Find, among 12 crystals that contain antimony, one with an elastic constant C33 of 76 GPa within 3 GPa. Each candidate is calculated in turn with PET-OMat-S in UPET.

Below, volume per atom for each candidate, taken from earlier calculations.

| candidate | volume per atom (Å³) |
|---|---|
| Li2TaSbO6 (R3) | 10.7 |
| Ga4SbAs2P (P-42m) | 24.5 |
| Al2In3SbAs4 (R3m) | 28.3 |
| Al3GaSb2As2 (P-4m2) | 26.7 |
| AlGaIn4Sb6 (P3m1) | 34.4 |
| MnPdBiSb (P3m1) | 22.1 |
| AlGa2Sb3 (I-4m2) | 30.1 |
| La2BiSb (R-3m) | 36.0 |
| In6SbP5 (P3m1) | 28.0 |
| GaInSbAs (R3m) | 30.2 |
| AlIn2Sb3 (P-3m1) | 27.4 |
| Y2Pd2BiSb (R3m) | 24.7 |

For crystals that contain antimony, earlier results show that those with a larger volume per atom mostly have a lower elastic constant C33, so the choice follows volume per atom.

First, Li2TaSbO6. Its elastic constant C33 comes out as 286 GPa.

To bring the value down, we choose a larger volume per atom. AlGaIn4Sb6 has 34.4 Å³ and gives 75 GPa.

This is the one looked for. It agrees with 76 GPa within the tolerance.